**Selecting one of the crystals of space group C2/m by its Young's modulus**

The target is a Young's modulus of 61.7 GPa with a tolerance of 8.0 GPa, among 11 crystals of space group C2/m. Calculations use MACE-MPA-0 in MACE, one candidate at a time. Earlier calculations give the volume per atom of each candidate:

| candidate | volume per atom (Å³) |
|---|---|
| Ti3GeO8 | 10.4 |
| Ba2TiRuO6 | 13.8 |
| Nb3AlCo8 | 12.4 |
| Cr2CoAuO4 | 12.2 |
| Ni5Au2 | 12.9 |
| Ta2Co3RhRu2 | 13.6 |
| SiGe3Sn2N8 | 11.0 |
| Y2InCu3O6 | 15.5 |
| Al4Ga | 16.7 |
| NbW3Si8 | 13.7 |
| Pt2W3Si4 | 14.4 |

In earlier results on crystals of space group C2/m, the Young's modulus was mostly lower for those with a larger volume per atom. This trend guides the choice.

The first calculation, for NbW3Si8, gives a Young's modulus of 441.7 GPa. The last result is above the target, so Al4Ga follows, whose volume per atom of 16.7 Å³ is larger. It yields 61.2 GPa. That matches the target of 61.7 GPa, and the search among the crystals stops here.